I want to find the strain along [001] under uniaxial stress at which Li2O (antifluorite) has a band gap of 4.88 eV, within 0.01 eV. For this, I run PBEsol calculations in the unnamed code. The protocol allows runs at 0, +1.5, +3 and +4.5 % and at no other settings.

I start at +4.5 %. The result is 4.71 eV. The first run, at the extreme end of the available settings, gave a result that was too low, so only the settings on one side of it remain. I continue with +3 %, which gives 4.77 eV. A straight line through the last two runs reaches the target at about +0.2 %. The nearest available setting is 0 %, which gives 4.88 eV. That meets the target of 4.88 eV within the tolerance, and the search ends after three runs.